Using SevenNet-l3i5 in SevenNet, we calculate the maximum zone-centre phonon frequency without LO shift of 16 crystals of space group Fm-3m one at a time until one reaches 208.9 cm⁻¹, within 20.0 cm⁻¹.

The table lists the volume per atom of every candidate, taken from earlier calculations.

| candidate | volume per atom (Å³) |
|---|---|
| La2TiGaS6 | 21.2 |
| HfVF6 | 17.5 |
| Na2TaBr6 | 31.7 |
| Li2TaNbO6 | 12.5 |
| MgCd2TeO6 | 12.3 |
| TaPb2BiO6 | 15.9 |
| TiPd7 | 15.4 |
| HfTaF6 | 18.2 |
| La2TiNiS6 | 20.3 |
| Y6Al2O | 24.3 |
| Ba2NbRuO6 | 13.9 |
| Sr2NiReO6 | 12.6 |
| Ba2ScSnO6 | 14.9 |
| ZrTiPb2O6 | 13.6 |
| HfNbF6 | 18.9 |
| Cs3LuBr6 | 46.8 |

Earlier results for crystals of space group Fm-3m show that those with a larger volume per atom mostly have a lower maximum zone-centre phonon frequency without LO shift. We use this to guide the choice. First we calculate Li2TaNbO6, which gives a maximum zone-centre phonon frequency without LO shift of 948.5 cm⁻¹. Too high. A larger volume per atom should help, so we try Cs3LuBr6 (46.8 Å³) and get 167.3 cm⁻¹. Too low. A smaller volume per atom should help, so we try Na2TaBr6 (31.7 Å³) and get 211.0 cm⁻¹. With this crystal the search is complete after three runs, since it is the one we are looking for.